The task is to find the strain along [11-20] under uniaxial stress at which Mo2Te3Se (P3m1) has a minimum direct gap of 1.06 eV, within 0.01 eV. The calculations use GLLB-SC in GPAW 26.7.0. The structures were relaxed with rev-vdW-DF2 before these calculations. Results can be obtained at 0, +0.5, +1 and +1.5 % only.

The search starts at 0 %. The result is 1.11 eV.

At the extreme setting of the first run, the value is too high. This leaves settings on one side only. The search moves to +1 %. It gives 1.03 eV.

A linear estimate from the last two runs puts the target at about +0.62 %. The closest setting on offer is +0.5 %. It gives 1.06 eV.

This is within the tolerance. The search ends.